At which pressure does the volume per atom of GaInTe2 (I222) come to 29.211 Å³, within 0.100 Å³? This is determined with r2SCAN+rVV10 in the unnamed code. Calculations are available for 0, 0.5, 1 and 2 GPa only.

The search is started at 0.5 GPa, which gives 29.394 Å³. So far the value is too high. 1 GPa is tried next, since pressure lowers the volume per atom. It gives 28.892 Å³. The results for the neighbouring settings 0.5 GPa and 1 GPa bracket the target of 29.211 Å³, and no setting in between is available. Neither is within the tolerance. 0.5 GPa is closest, with 29.394 Å³. By linear interpolation the target corresponds to about 0.68 GPa.